Which of 13 crystals that contain tungsten has a transverse speed of sound of 2.35 km/s, within 0.07 km/s, is determined by calculating the transverse speed of sound for one candidate at a time with CHGNet 0.3.0 in the chgnet package. For every candidate, the mean atomic mass is available in advance, as listed here.

| candidate | mean atomic mass (u) |
|---|---|
| WSn3Pb3O12 (R3) | 71.2 |
| VWO5 (Pmn2_1) | 45.0 |
| WN (wurtzite) | 98.9 |
| WSn3O8 (P2) | 55.7 |
| TaW2 (Fmmm) | 182.9 |
| GaCuW2O8 (P2) | 52.4 |
| W3Mo (P4/mmm) | 161.9 |
| W2MoO9 (P-3m1) | 50.6 |
| NaTiAgWO6 (R3) | 45.9 |
| Hf2WSiO8 (P2) | 58.1 |
| HfWSi2O8 (Pm) | 45.5 |
| TaW2O8 (Cmmm) | 61.5 |
| GaInCu2W4O16 (C2) | 54.3 |

Earlier results for crystals that contain tungsten show that those with a higher mean atomic mass mostly have a lower transverse speed of sound. For crystals that contain tungsten, this is used to guide the choice. The search starts with W3Mo, which gives 1.86 km/s. As the last value lies below the target, WN, with a lower mean atomic mass of 98.9 u, follows. It yields 1.66 km/s. The result for WN moved away from the target, against the rule of thumb, so the mean atomic mass is not all that counts. The search is continued. With the result too low, GaInCu2W4O16 is calculated next, as its mean atomic mass of 54.3 u is lower. The value obtained is 2.10 km/s. A lower mean atomic mass is sought because the last value is too low. The candidate VWO5 (45.0 u) is taken and gives 2.45 km/s. A linear estimate from the last two results places the target at a mean atomic mass near 47.7 u. The closest remaining candidate is NaTiAgWO6, at 45.9 u, which yields 2.36 km/s. This is the crystal that was looked for. The search is concluded after five runs.